The aim is a crystal with a band gap of 2.01 eV, within 0.06 eV, chosen from 11 crystals that contain indium. Candidates are calculated one by one with HSE06 in VASP. These values rest on structures that had already been relaxed, using r2SCAN rather than the present method.

What I have to start with is the mean atomic mass of each candidate, listed below.

| candidate | mean atomic mass (u) |
|---|---|
| In2CdSnAsP3 (Cm) | 79 |
| AlGa2In2Sb5 (C222_1) | 100 |
| Al2Ga5In3Sb10 (Pm) | 98 |
| GaIn4BN6 (Cm) | 52 |
| ScGaIn2N4 (Cm) | 50 |
| InTlTe2 (I4/mcm) | 144 |
| Al2InP3 (P3m1) | 44 |
| In2AsP (Imma) | 84 |
| In4Cu4SeS7 (Imm2) | 64 |
| ScInN2 (P-4m2) | 47 |
| YSc2InN4 (Cm) | 44 |

I rely on a pattern seen earlier for crystals that contain indium: those with a higher mean atomic mass mostly show a smaller band gap. My first choice is InTlTe2, with a result of 1.16 eV. The value falls short, so I look for a lower mean atomic mass and pick AlGa2In2Sb5, at 100 u. Its result is 0.72 eV. This goes against the rule of thumb: AlGa2In2Sb5 takes me further from the target. So the mean atomic mass is not the whole story, and I keep going. Since the value lies below the target, I choose a crystal with a lower mean atomic mass. This is YSc2InN4 (44 u), which gives 2.03 eV. That meets the target 2.01 eV within the tolerance, so the search ends with this crystal.